### Which share of Sr replaced by Ba gives SrZrO3 (Pnma) the right density

The question here is at which share of Sr replaced by Ba the density of SrZrO3 (Pnma) reaches 5.41 g/cm³, within 0.04 g/cm³. We'll answer it with SevenNet-l3i5 calculations in SevenNet. The runs are limited to 0, 25, 50, 75 and 100 %, with nothing in between.

At 0 %, the result is 5.26 g/cm³. Here the first run already used the outermost setting and landed too low. With only one side left to try, we take 25 %, and the result is 5.44 g/cm³. That's within the tolerance of the target, so we can stop here.